**Matching a target substitution energy across point defects in crystals that contain silicon**

Which of 12 point defects in crystals that contain silicon has a substitution energy of 0.341 eV, within 0.080 eV? We calculate the substitution energy one candidate at a time with SevenNet-0 in SevenNet 0.13.0. We start from the change in volume per atom of each candidate, which earlier calculations provide. These values appear in the table below.

| candidate | crystal structure | defect | change in volume (%) |
|---|---|---|---|
| TiSiO4 | C2 | Ta-doped, cell of 36 atoms | -1.69 |
| VW2Si3Ge3 | Cm | Al-doped, cell of 27 atoms | 0.57 |
| Pt2Si3 | P6_3/mmc | Zn-doped, cell of 30 atoms | 1.43 |
| Si3Sn | Cm | P-doped, cell of 24 atoms | 0.20 |
| SiGe3O8 | C2/m | Al-doped, cell of 36 atoms | 0.13 |
| WSiC2 | P6_3mc | Cr-doped, cell of 32 atoms | -1.79 |
| CaMnSi | P4/nmm | Ga-doped, cell of 24 atoms | 1.27 |
| PdPtSi | half-Heusler | Ni-doped, cell of 24 atoms | -1.10 |
| Si2SnC3 | P3m1 | Ga-doped, cell of 24 atoms | -2.36 |
| WMoSi2Ge2 | Cmmm | Al-doped, cell of 36 atoms | -0.14 |
| MoSi2 | Fmmm | Nb-doped, +0.75% biaxial strain in the (110) plane, cell of 27 atoms | 1.03 |
| HfCoNiSi2 | C2/m | Ge-doped, cell of 30 atoms | 0.77 |

For point defects in crystals that contain silicon, earlier results link a larger change in volume per atom to a higher substitution energy in most cases, and we pick candidates accordingly.

1. First comes P-doped Si3Sn, with a result of -0.245 eV.
2. We need a higher result, so we take Nb-doped MoSi2, with a larger change in volume per atom of 1.03 %. The calculation gives 0.381 eV.

This crystal meets the target of 0.341 eV, so the search ends after two runs.